The question is which biaxial strain in the plane normal to [001] gives BaTiO3 (P4mm) a width of the top valence band of 1.07 eV, within 0.05 eV. Runs at several settings with r2SCAN in the unnamed plane-wave code answer it. For reference, the available settings are -4.36, -0.81, -0.74, -0.56, 0, +2.06 and +4.12 %, and no others.

Starting at 0 %, the calculation gives 1.30 eV.

With the value too high and only one point so far, we add a run at +2.06 %, which gives 1.08 eV.

This lies within the tolerance, so the search ends after two runs.